Which shear strain between [110] and [001] gives CoSi2 (fluorite) a mean nearest-neighbour distance of 2.272 Å, within 0.001 Å? Runs with r2SCAN in VASP are carried out until this is settled. Only the settings 0, +2.25, +4.5 and +6.75 % can be used in the calculations.

A first calculation is made at 0 %. The result is 2.301 Å. An initial value above the target, obtained at the limit of the range, left settings on only one side to try. Next was +4.5 %: 2.281 Å. A straight line through the last two runs reaches the target at about +6.5 %. The nearest available setting is +6.75 %, which gives 2.272 Å. This result lies within the tolerance of the target, and the search ends here.